# Finding a match for a given maximum lasting d-shell moment in crystals that contain lead

This memo tracks a search over 12 crystals that contain lead. Target maximum lasting d-shell moment: 1.71 μB, within 0.10 μB. Runs use PBEsol+DMFT in w2dynamics, one crystal at a time. Before these calculations, the structures were relaxed with r2SCAN. The calculations assume a paramagnet at 600 K.

Earlier runs already give the maximum instantaneous d-shell moment for all candidates. See the table.

```
candidate,structure,max. instantaneous moment of a d shell (μB)
FeGePb,Ima2,2.328
NbPb2O4,I4/mmm,1.409
RuPb2,P4/mmm,1.500
Mn3Pb,Cu3Au type,3.812
RuPbO3,P6_3/mmc,2.021
NiPbO2,Cmcm,1.839
Co2Sn3Pb,Fmm2,1.412
Mn2Co4PbSb,P4/mmm,3.773
NbPbO3,cubic perovskite,1.490
TiTaPb2O6,P4/mmm,1.268
FePbO2,Cmcm,3.746
ZrFe2PbO6,R32,4.702
```

Guide for the choice: among crystals that contain lead, a larger maximum instantaneous d-shell moment has mostly come with a larger maximum lasting d-shell moment in earlier results. Co2Sn3Pb is calculated first and gives 0.22 μB. The result is below target. We move to a larger maximum instantaneous d-shell moment and pick FeGePb (2.328 μB). Result: 1.78 μB. This crystal fits the target 1.71 μB. The search ends here, after two runs.